# Finding a suitable density among crystals that contain indium

Here the question is which of 9 crystals that contain indium reaches a density of 4.71 g/cm³, within 0.10 g/cm³. The candidates are calculated with MS2 in GPAW 26.7.0, one at a time.

We start from the mean atomic mass, which is known for all candidates. It is listed here:

<table>
<tr><th>candidate</th><th>structure</th><th>mean atomic mass (u)</th></tr>
<tr><td>In2Ag2Au</td><td>Aea2</td><td>128</td></tr>
<tr><td>InN</td><td>zinc blende</td><td>64</td></tr>
<tr><td>InP</td><td>zinc blende</td><td>73</td></tr>
<tr><td>ZnIn2S4</td><td>spinel</td><td>60</td></tr>
<tr><td>Al2Ga3InP3N3</td><td>P31m</td><td>43</td></tr>
<tr><td>InAlSb2</td><td>P3m1</td><td>96</td></tr>
<tr><td>AlInAsP</td><td>P3m1</td><td>62</td></tr>
<tr><td>AlGaInAsP2</td><td>Pmm2</td><td>58</td></tr>
<tr><td>Ga3InAs2N2</td><td>Pm</td><td>63</td></tr>
</table>

Since earlier results for crystals that contain indium show that a higher mean atomic mass mostly goes with a higher density, we can use the mean atomic mass to guide the choice.

1. First we calculate AlGaInAsP2 and obtain 4.21 g/cm³.
2. Below the target: a higher mean atomic mass is needed, and InN, at 64 u, gives 6.88 g/cm³.
3. Joining the last two results with a straight line points to a mean atomic mass near 59 u. The closest remaining candidate is ZnIn2S4, at 60 u, which yields 4.69 g/cm³.

That is close enough to 4.71 g/cm³, and the search ends with this crystal.